This part of the data set looks for a crystal among 12 crystals that contain tin whose Young's modulus is 217.7 GPa, to within 7.0 GPa. Candidates are calculated one after the other with SevenNet-l3i5 in SevenNet.

Earlier calculations give the formation energy of each candidate, and these values are listed in the following table.

| candidate | formation energy (eV/atom) |
|---|---|
| Ta6SnSb (Pm-3) | -0.08 |
| Ca3Hf4SnO12 (Im-3) | -3.15 |
| SiGe2Sn3 (P3m1) | 0.09 |
| Zn4CdSnO6 (Cm) | -1.24 |
| V2SnC (P6_3/mmc) | -0.38 |
| SrCaSn2O6 (P4/mmm) | -2.12 |
| MgCdGeSnO6 (R3) | -1.75 |
| Ba2SnPbO6 (P4/mmm) | -1.93 |
| Ag4Au4Sn (Imm2) | -0.05 |
| Ba2SrSn3O9 (P-3m1) | -2.18 |
| Pd3PtGe2Sn2 (Pm) | -0.49 |
| Ti4Cr2AlSn (R-3m) | -0.21 |

The choice of candidates followed a trend seen in earlier results for crystals that contain tin, where a higher formation energy mostly comes with a lower Young's modulus. For Ag4Au4Sn, the first crystal tried, the result is 31.0 GPa. That result is too low, so the next candidate is a crystal with a lower formation energy: Ca3Hf4SnO12, whose formation energy is -3.15 eV/atom. It gives 214.3 GPa. With this the search ended, since this crystal meets the target of 217.7 GPa, after two runs in total.